At what strain along [001] under uniaxial stress does the density of V3Ni2 (I4/mmm) come to 7.52 g/cm³, within 0.01 g/cm³? This is settled by calculations with r2SCAN+rVV10 in the unnamed plane-wave code. No settings other than -1, 0, +1 and +2 % were accessible to the calculations.

Starting at 0 %, the result is 7.59 g/cm³.

Since stretching a crystal usually lowers its density and the present value is too high, +1 % is the natural next setting. It yields 7.56 g/cm³.

By a linear estimate from the last two runs, the target lies at about +2.3 %. The nearest setting, +2 %, yields 7.52 g/cm³.

This lies within the tolerance, and the search ends after three runs.